Dependence of the volume per atom of AlRu (CsCl type) on biaxial strain in the (001) plane

The question is which biaxial strain in the (001) plane brings the volume per atom of AlRu (CsCl type) to 13.19 Å³, within 0.02 Å³. It is answered by PBEsol calculations carried out with VASP. Runs are available at -3, -2, -1 and 0 % and at no intermediate or further settings.

The first run, at -3 %, gives 12.79 Å³.
Because stretching a crystal usually gives it more volume, a value that is too low indicates which side to search. The next setting was -2 %, and the result was 12.91 Å³.
A linear estimate based on the last two runs gives +0.3 %. This is rounded to the nearest available setting, 0 %, which gives 13.18 Å³.
The result is within the tolerance, which ends the search. In total, three runs were needed.